Here we're looking for the thickness of a film with (100) faces that gives GaAlAs2 (P-4m2) an ionisation energy of 5.571 eV, within 0.004 eV. The calculations are done with HSE06@PBE in GPAW. The geometries come from an earlier relaxation with PBE. The runs are limited to 6.1, 10.2, 14.3 and 18.3 Å, with nothing in between.

First try: 18.3 Å, which gives 5.480 eV.

Too low on the first try, and that was at the end of the range, so there is nothing further in that direction. We go to 10.2 Å, which comes out at 5.500 eV.

Right direction, not enough. Next we try 6.1 Å, further along, and get 5.570 eV.

That's within the tolerance of the target, so we can stop here.